**A wanted band gap among crystals that contain germanium**

The aim is to find, among 9 crystals that contain germanium, one with a band gap of 1.296 eV, to within 0.100 eV. Candidates are calculated one after another with mBJ, using VASP 6.6.1. Before these calculations, the structures had been relaxed with r2SCAN. Each candidate's mean atomic mass is known beforehand:

```
candidate   structure  mean atomic mass (u)
Zn2SiGeP4          Pc                    44
CsGeI3            R3m                   117
Hg2GeSe4          I-4                   113
Y3GeN3O2         Fmm2                    46
SiGeSn2O8          C2                    39
MgSiGeSnN4         Cm                    37
Ge2TeS         P4/mmm                    76
Hf2TiGeO8          Cm                    50
ZrTiGe2O8          P2                    34
```

Earlier results for crystals that contain germanium show that those with a higher mean atomic mass mostly have a smaller band gap. This guides the choice of the next candidate. The first candidate is MgSiGeSnN4, with a band gap of 1.901 eV. Too high, so a higher mean atomic mass is wanted next. Hf2TiGeO8, with 50 u, gives 3.832 eV. Against expectation, the result for Hf2TiGeO8 is further off. So more than the mean atomic mass matters, and we keep searching. Since the value lies above the target, we take CsGeI3, whose mean atomic mass is higher at 117 u. Its result is 1.238 eV. Since this lies within the tolerance, the search ends with this crystal.